Biaxial strain in the (010) plane required for a target band gap in Sr2MgB2O6 (C2/m)

The question was at which biaxial strain in the (010) plane the band gap of Sr2MgB2O6 (C2/m) reached 4.493 eV, within 0.020 eV. It was answered with PBE calculations in VASP. Runs were available for -1.5, -0.75, 0, +0.75 and +1.5 %, and only for these.

The run at 0 % came first and yielded 4.588 eV. Too high so far. The direction could not be told from one run, so a run at -1.5 % was added, which gave 4.737 eV. A straight line through the last two runs reached the target at about +0.96 %. The nearest available setting was +0.75 %, which gave 4.507 eV. The result lay within the tolerance of the target, so no further runs were made.

The runs described above are listed below in the order in which they were carried out.

```
strain (%)  band gap (eV)
0                   4.588
-1.5                4.737
0.75                4.507
```